## Search among crystals that contain cadmium for a given formation energy

One candidate at a time, PET-MAD-S 1.6 calculations in UPET are used to find which of 12 crystals that contain cadmium reaches a formation energy of −0.7106 eV/atom, to within 0.0300 eV/atom. The table below lists the mean nearest-neighbour distance for each candidate, as obtained in earlier calculations.

```
candidate            mean nearest-neighbour distance (Å)
Cd3Hg2Se2S3 (R3m)                                 2.5751
Cd2PCl (P3m1)                                     2.5387
Zn4CdSeS4 (Cm)                                    2.3636
ZnCdPF (P-6m2)                                    2.3648
Zn2Cd2HgS5 (R3m)                                  2.4308
Mg3ZnCd2Se3S3 (Cm)                                2.4618
MgCdHgTe3 (P3m1)                                  2.8180
Cd2As3I (C2/c)                                    2.6029
Zn3Cd3Te4Se2 (Pm)                                 2.6099
Zn4Cd8Te4Se3S5 (P1)                               2.5194
CdCu6Cl8 (Fm-3m)                                  2.5557
CdSnTeS (P4/mmm)                                  2.8842
```

In earlier results for crystals that contain cadmium, the formation energy is mostly higher where the mean nearest-neighbour distance is larger. This was taken as a guide for the search among crystals that contain cadmium. Starting with Cd2As3I, a formation energy of −0.3355 eV/atom is obtained. Since the result is too high, ZnCdPF follows, its mean nearest-neighbour distance being smaller at 2.3648 Å. It gives −1.0561 eV/atom. Linear estimate: mean nearest-neighbour distance about 2.4790 Å. The closest remaining candidate is Mg3ZnCd2Se3S3, at 2.4618 Å. Result: −1.1853 eV/atom. Contrary to expectation, Mg3ZnCd2Se3S3 lies further from the target. So the mean nearest-neighbour distance alone does not decide the outcome, and the search goes on. To raise the value, Cd3Hg2Se2S3 is calculated (mean nearest-neighbour distance 2.5751 Å, larger): −0.5712 eV/atom. From a straight line through the latest two points, a mean nearest-neighbour distance of about 2.5494 Å is expected. CdCu6Cl8 (2.5557 Å) is calculated next: −0.6016 eV/atom. Above target, hence a candidate with a smaller mean nearest-neighbour distance: Zn4Cd8Te4Se3S5 (mean nearest-neighbour distance 2.5194 Å) gives −0.7238 eV/atom. This matches the target within the tolerance, and the search ends with this crystal.